The aim is to identify, among 11 crystals of space group R3m that contain lead, a crystal with a volume per atom of 23.9 Å³ within 0.8 Å³, calculating the volume per atom of one candidate after another with optB88-vdW in CP2K. Already known for all of them, the mean atomic mass is shown in the following table.

| candidate | mean atomic mass (u) |
|---|---|
| Ge4PbTe2Se3 | 98.98 |
| MgPbS2 | 73.91 |
| Si6SnPb | 61.80 |
| SrPbSbI | 135.87 |
| SrPbPI | 113.17 |
| Si3SnPbC3 | 55.77 |
| Cd3PbS4 | 84.08 |
| ZrPbS3 | 78.92 |
| ZnSiPbS4 | 61.27 |
| PbIBr | 138.00 |
| GePb6C7 | 99.99 |

Earlier results for crystals of space group R3m that contain lead point to a tendency for the volume per atom to be larger when the mean atomic mass is higher, and the search makes use of this.

1. Starting with ZrPbS3, the calculation gives 25.5 Å³.
2. That is too high, so a crystal with a lower mean atomic mass is chosen next: MgPbS2, whose mean atomic mass is 73.91 u. It gives 28.8 Å³.
3. With MgPbS2 the value went the wrong way, despite what the mean atomic mass suggested, so more than the mean atomic mass is at work here. Further candidates follow. To bring the result down, a crystal with a lower mean atomic mass is needed, and ZnSiPbS4, with a mean atomic mass of 61.27 u, gives 23.6 Å³.

This result lies within the tolerance, and the crystal is the one sought.